We search 11 crystals of four elements for a crystal whose minimum direct gap is 6.65 eV to within 0.20 eV. Each candidate is calculated separately with B3LYP, using VASP. Before these calculations, all structures were relaxed with a different method, r2SCAN.

For all candidates, the mean atomic mass is known in advance:

| candidate | mean atomic mass (u) |
|---|---|
| SnPb4Se2S3 (I4/mmm) | 120 |
| Zn2SiGeAs4 (Pc) | 66 |
| Ba2HfTiO6 (Pmm2) | 60 |
| NaLaTi2O6 (P4/mmm) | 35 |
| Cd3TeSeS (Imm2) | 96 |
| ScAl2GaO6 (R3) | 26 |
| Zr2TiGeO8 (Cm) | 36 |
| Al2InBN4 (P3m1) | 29 |
| Lu2TaNbO8 (C2) | 63 |
| Zr2HfTiO8 (P2) | 45 |
| Hg3TeSeS (Imm2) | 140 |

The choice is guided by earlier results for crystals of four elements, in which a higher mean atomic mass mostly goes with a smaller minimum direct gap.

First, Al2InBN4 is calculated, with a result of 2.83 eV. This is too low, so we move to a crystal with a lower mean atomic mass: ScAl2GaO6, with 26 u. It gives 6.70 eV. This crystal meets the target within the tolerance, and no further candidates need to be checked.